The task is to find the strain along [0001] under uniaxial stress that gives In2AsN (R3m) a mean nearest-neighbour distance of 2.361 Å, to within 0.001 Å. The runs use MACE-MPA-0 in MACE 0.3.16. Calculations are available only at the following settings: -2, -1, 0, +1 and +2 %.

Starting at -2 %, the run gives 2.338 Å. The value so far is too low. Since stretching a crystal usually moves its atoms apart, the next run moves to 0 %, which gives 2.349 Å. The linear estimate from the last two runs is about +2.2 %. We take +2 %, the nearest setting available, and obtain 2.361 Å. This lies within the tolerance of the target, so the search ends after three runs.